Which of the crystals that contain tellurium has the wanted mean nearest-neighbour distance

A mean nearest-neighbour distance of 2.904 Å, within 0.020 Å, is sought among 9 crystals that contain tellurium. The mean nearest-neighbour distance of each candidate is obtained separately from a SevenNet-0 calculation in SevenNet 0.13.0. For each candidate, the table gives the mean atomic mass, which is known in advance.

```
candidate,structure,mean atomic mass (u)
Ge2Sn4Te5Se,P3m1,111
Sc2GeTe4,Fmmm,96
Mg3TeSeS,P3m1,52
MoTeO6,P4/mmm,40
Zn5Te2S3,C2,68
Li2Ga2TeSe3,C2,65
BeCd3Te2Se2,P3m1,95
Eu2TeSe,R-3m,128
Cd2Pb3Te4Se,Cm,144
```

The choice is guided by earlier results for crystals that contain tellurium, in which the mean atomic mass and the mean nearest-neighbour distance mostly rise together. First to be calculated is Ge2Sn4Te5Se, which comes out at 2.970 Å. To bring the result down, a crystal with a lower mean atomic mass is needed, and Sc2GeTe4, with a mean atomic mass of 96 u, gives 2.900 Å. The value is close enough to the target of 2.904 Å, so the search ends with this crystal.